The question is which of 8 crystals of three elements has a bulk modulus of 24.36 GPa, to within 3.00 GPa. We answer it with PET-OMat-S calculations in UPET, one candidate at a time.

The table below lists the volume per atom of each candidate from earlier calculations.

| candidate | structure | volume per atom (Å³) |
|---|---|---|
| Na3LiCl4 | Pm-3m | 21.828 |
| Mn3FeNi4 | P4/mmm | 12.004 |
| WSiC2 | P6_3mc | 11.719 |
| Co2CuPt | Pmmm | 12.472 |
| Hf3Si2Ge4 | C222 | 17.411 |
| Ti3NbSi8 | Cm | 14.574 |
| Ru4SiC3 | R3 | 11.939 |
| TiAl3Ni4 | Im-3m | 12.442 |

Earlier results for crystals of three elements show that those with a larger volume per atom mostly have a lower bulk modulus, and this trend guides the choice among the candidates.

Starting with WSiC2, we find a bulk modulus of 215.72 GPa. Since the result is too high, the next candidate has a larger volume per atom. For Na3LiCl4 (21.828 Å³), we obtain 23.21 GPa. This crystal meets the requirement, and no further candidates need checking.